The biaxial strain in the (010) plane at which Fe3NiB4 (Imm2) reaches a given density

The target is a density of 6.891 g/cm³ for Fe3NiB4 (Imm2), within 0.010 g/cm³. The setting to vary is the biaxial strain in the (010) plane. Each run uses SevenNet-l3i5 in SevenNet 0.13.0. We can run the calculation at -1.2, 0, +1.2 and +2.4 % only.

At +1.2 %, the first run gives 6.910 g/cm³.

The value so far is too high. We know that stretching a crystal usually lowers its density. So the next setting is +2.4 %. It gives 6.859 g/cm³.

The target 6.891 g/cm³ lies between the results for +1.2 % and +2.4 %. Neither result is within the tolerance. The closest is +1.2 %, with 6.910 g/cm³. A straight line between the two results reaches the target at about +1.6 %.